The goal is to find the pressure that gives AlIn2As2P (Cm) a band gap of 1.49 eV, within 0.04 eV. Calculations with HSE06@PBE in GPAW are used for this. These calculations start from structures that had already been relaxed with PBE. The calculations can only be done at 0, 2, 4 and 8 GPa.

A first run is made at 0 GPa. It gives 1.09 eV. The first result, taken at the outermost setting, was under the target. The search can only move one way from there, so 4 GPa followed, giving 1.50 eV. This value is close enough to 1.49 eV. No further runs are needed.